## SiGe (zinc blende): finding the right thickness of a hydrogen-capped film with (110) faces for a target band gap

Goal for SiGe (zinc blende): find the thickness of a hydrogen-capped film with (110) faces at which its band gap reaches 1.091 eV, within 0.050 eV. We calculate this with r2SCAN in VASP 6.6.1. The available settings are limited to 3.9, 7.8, 11.7 and 15.7 Å, and the answer must be sought among these.

First run at 7.8 Å: 1.481 eV. Too high so far. To see which direction helps, a second run at 3.9 Å: 2.436 eV. The last step went the wrong way, so next is 11.7 Å, on the other side. It gives 1.215 eV. Right direction, not far enough yet. Next is 15.7 Å: 1.097 eV. That is within the tolerance, so the search stops here after four runs.